**Search over biaxial strain in the (010) plane for the target volume per atom of W2MoO9 (Cmmm)**

This search looks for the biaxial strain in the (010) plane at which the volume per atom of W2MoO9 (Cmmm) comes to 16.3 Å³, within 0.1 Å³, using PET-OMat-S in UPET. Our setup supports runs at 0, +1, +2 and +3 % only.

The search begins at +2 %, with a result of 16.0 Å³.

The current result is too low, and stretching a crystal usually gives it more volume. The next run therefore uses +3 % and yields 16.3 Å³.

This lies within the tolerance of the target, so the search ends here.